Consider AlRu (CsCl type). Calculations with PBEsol in VASP are used to find the share of Ru replaced by Co at which its lattice parameter a equals 2.976 Å, to within 0.008 Å. Only the settings 0, 33.3, 66.7 and 100 % are open to calculation, so the search proceeds over this list alone.

Our first run is made at 100 %, and it gives 2.823 Å. With the first setting taken from one end of the range, the value it gives is too low, and so the search can only continue in one direction. Moving on to 66.7 %, we obtain 2.880 Å. A linear estimate from the last two points puts the target at roughly 11 %, so the next run is at 0 %, the nearest setting we can use. It yields 2.976 Å. The result is within the tolerance of the target, so we stop here, having made three runs.

The runs discussed so far are gathered here, listed in the order in which they were performed.

| share replaced (%) | a (Å) |
|---|---|
| 100 | 2.823 |
| 66.7 | 2.880 |
| 0 | 2.976 |